The search ran over 13 sheets that contain germanium, looking for an energy above the bulk of 0.50 J/m² within 0.02 J/m². Candidates were calculated one after another with MACE-MPA-0+D3(BJ) in MACE.

Here is the mean nearest-neighbour distance for each candidate, as known from earlier calculations.

| candidate | form | mean nearest-neighbour distance (Å) |
|---|---|---|
| Ge3Sb2O9 | single layer | 1.7913 |
| SiGe5P6 | 2 layers | 2.3346 |
| GeSnSb4Te8 | single layer | 2.9671 |
| Y2GeI2 | single layer | 2.9898 |
| GeP | single layer | 2.3610 |
| Ge3As2P | single layer | 2.4045 |
| GeSnBi4Te8 | 2 layers | 3.0255 |
| Zn2GeP2Cl2 | 2 layers | 2.3119 |
| CdGeI4 | 2 layers | 2.9968 |
| Hg2GeO4 | 2 layers | 1.8574 |
| SiGeP2 | 2 layers | 2.2975 |
| GePbAs2 | 2 layers | 2.5927 |
| GeSeS | single layer | 2.4704 |

For sheets that contain germanium, earlier results suggested that when the mean nearest-neighbour distance was larger, the energy above the bulk was mostly lower. That steered the choice.

1. We started with GeP, which gave 0.59 J/m².
2. That was too high, so the next crystal had a larger mean nearest-neighbour distance. It was GePbAs2, with 2.5927 Å, and it gave 0.65 J/m².
3. GePbAs2 broke the rule of thumb and moved away from the target, so more than mean nearest-neighbour distance was at play. The search went on. To bring the value down, the next pick had a larger mean nearest-neighbour distance. It was CdGeI4, whose mean nearest-neighbour distance was 2.9968 Å, and the result was 0.21 J/m².
4. The value was too low. Next came GeSnSb4Te8, a crystal with a smaller mean nearest-neighbour distance (2.9671 Å), and it gave 0.49 J/m².

That matched the target of 0.50 J/m², and the search ended after four runs.